r2SCAN calculations in the unnamed plane-wave code, one candidate at a time, are used to find which of 12 crystals of space group Pa-3 that contain oxygen reaches a density of 12.681 g/cm³ within 0.300 g/cm³. Already known for all candidates is the mean atomic mass, shown below.

```
candidate	mean atomic mass (u)
NbO2	42
IrO2	75
SnO2	50
MgO2	19
HfO2	70
GeO2	35
TaO2	71
RuO2	44
ZnO2	32
CdO2	48
WO2	72
AlHO2	15
```

Earlier results for crystals of space group Pa-3 that contain oxygen show that a higher mean atomic mass mostly goes with a higher density, which guides the choice.

The first candidate, HfO2, gives 10.178 g/cm³. Too low. A higher mean atomic mass is needed, so IrO2 (mean atomic mass 75 u) is calculated, giving 12.809 g/cm³. With this result, the crystal matching 12.681 g/cm³ is found.